**ZnS (wurtzite): setting the entropy at 298 K by pressure**

The question is which pressure brings the entropy at 298 K of ZnS (wurtzite) to 28.2 J/(K·mol of atoms), within 0.1 J/(K·mol of atoms). Calculations with PBEsol in VASP answer it. Runs are possible only at 0, 2.5, 5 and 10 GPa.

First setting: 0 GPa. Result: 29.5 J/(K·mol of atoms). The first setting lay at the edge of the range. The resulting value was too high. The search could only continue in one direction. It continued with 2.5 GPa. The value there is 29.0 J/(K·mol of atoms). Fitting a straight line to the last two points puts the target at about 6.5 GPa. The run at 5 GPa, the nearest option, gives 28.6 J/(K·mol of atoms). The last step helped but fell short. At 10 GPa, further along, the result is 28.2 J/(K·mol of atoms). This is close enough to 28.2 J/(K·mol of atoms). The search is complete.